**Biaxial strain in the (001) plane required for a given volume per atom of InP3O9 (Cc)**

The aim is to find the biaxial strain in the (001) plane at which InP3O9 (Cc) has a volume per atom of 13.86 Å³, within 0.03 Å³. The volume per atom is calculated with SevenNet-0 in SevenNet. The settings at which a run can be performed are -0.8, 0, +0.8 and +1.6 %, and no intermediate values are available.

The first run, at 0 %, gives 13.91 Å³. With the result too high, the search turns to the side indicated by physics: stretching a crystal usually gives it more volume. Accordingly, -0.8 % is run next and returns 13.77 Å³. Between -0.8 % and 0 % there is no further setting, and the target of 13.86 Å³ lies between their two results. Neither result is within the tolerance. The best available result is 13.91 Å³ for 0 %. A straight line through both results crosses 13.86 Å³ at about -0.29 %.